This page records a search among 12 crystals of four elements for an effective hole mass of 1.80 mₑ (tolerance 0.09 mₑ). Calculations were done one by one with PBE in FLEUR MaX-R8.1.

The band gap of each candidate is already known from earlier calculations, and I list it in the table below.

| candidate | band gap (eV) |
|---|---|
| YSc6InN8 (C2/m) | 0.44 |
| TaNbAg2O6 (R3) | 2.04 |
| AlBAsN (P3m1) | 0.38 |
| BeCdSn2P4 (I-4) | 0.72 |
| Sr2InAgO4 (P4/mmm) | 1.17 |
| MgZnCdTe3 (P3m1) | 0.97 |
| Sc8AlInN10 (R-3m) | 0.33 |
| ScGa2BiO6 (R3) | 2.71 |
| LaSc2BiO6 (R32) | 1.89 |
| YSc2AlN4 (P2/m) | 0.32 |
| TaNbAg2O6 (R-3) | 1.55 |
| AlInCu2O4 (P2/m) | 0.92 |

For crystals of four elements, earlier results point to a pattern: a larger band gap usually comes with a larger effective hole mass. That is what I went by here. I began with YSc2AlN4 and got 0.33 mₑ. To bring the value up I chose TaNbAg2O6 (R-3), with a larger band gap (1.55 eV). It gives 1.74 mₑ. That is close enough to 1.80 mₑ, so the search ends with this crystal.